**Crystals of three elements screened for a given minimum direct gap**

We searched 15 crystals of three elements for one with a minimum direct gap of 2.606 eV, within 0.100 eV, calculating the minimum direct gap of each candidate in turn with WC in GPAW 26.7.0. Structural relaxation had been carried out earlier with r2SCAN, and the relaxed structures were used as given.

Before the search, the mean atomic mass of every candidate was already known. The values are listed here.

<table>
<tr><th>candidate</th><th>structure</th><th>mean atomic mass (u)</th></tr>
<tr><td>Y2H2C</td><td>I-4m2</td><td>38.4</td></tr>
<tr><td>YTaO4</td><td>P-4m2</td><td>55.6</td></tr>
<tr><td>TaGaPt</td><td>half-Heusler</td><td>148.6</td></tr>
<tr><td>Cd5HgTe6</td><td>Cm</td><td>127.4</td></tr>
<tr><td>ZnGeO3</td><td>R-3</td><td>37.2</td></tr>
<tr><td>SiGeO4</td><td>P-3m1</td><td>27.5</td></tr>
<tr><td>Zr2Al2O7</td><td>C2/m</td><td>31.7</td></tr>
<tr><td>WTeO6</td><td>Cmmm</td><td>50.9</td></tr>
<tr><td>NaIO3</td><td>P6_3</td><td>39.6</td></tr>
<tr><td>LiScO2</td><td>I4_1/amd</td><td>21.0</td></tr>
<tr><td>TiSiO4</td><td>Pmc2_1</td><td>23.3</td></tr>
<tr><td>BeSiAs2</td><td>I-42d</td><td>46.7</td></tr>
<tr><td>BiOF</td><td>P4/nmm</td><td>81.3</td></tr>
<tr><td>AlAsO4</td><td>I-4</td><td>27.7</td></tr>
<tr><td>AlAgTe2</td><td>I-42d</td><td>97.5</td></tr>
</table>

Previous results for crystals of three elements pointed to a smaller minimum direct gap in those with a higher mean atomic mass, and this served as the guide for the search.

1. The search began with Y2H2C. Its minimum direct gap was calculated as 1.337 eV.
2. The result was below the target, and we moved to a lower mean atomic mass with TiSiO4 (23.3 u), which gave 3.760 eV.
3. Drawing a straight line through the last two results gave a mean atomic mass of about 30.5 u for the target. We chose Zr2Al2O7, whose mean atomic mass of 31.7 u was nearest among those left, and obtained 3.567 eV.
4. That was too high, so a crystal with a higher mean atomic mass came next: ZnGeO3, whose mean atomic mass was 37.2 u. It gave 2.612 eV.

This was the crystal we had been looking for, and the search ended there.